Runs with PET-OMAD-S in UPET are to find the share of Sn replaced by Ge at which the Poisson's ratio of HfNiSn (half-Heusler) is 0.2699, within 0.0010. Only 0, 25, 50, 75 and 100 % are available as settings.

First run at 0 %: 0.2603.

With the first run at an end of the range and its value too low, only one direction is left. Running 25 % gives 0.2700. This lies within tolerance. No further runs are needed.